**Search for the share of Cl replaced by H that gives LiCl (rock salt) the wanted longitudinal speed of sound**

Using Quantum ESPRESSO with PBEsol, a series of runs for LiCl (rock salt) was made to locate the share of Cl replaced by H that gives a longitudinal speed of sound of 10.86 km/s to within 0.30 km/s. Only the settings 0, 25, 75 and 100 % were accessible in the calculations.

Starting at 75 %, the calculation yields 7.82 km/s. Because the value is too low and one point alone gives no direction, the next run is placed at 100 %. It yields 10.74 km/s. With this value inside the tolerance, the search is complete.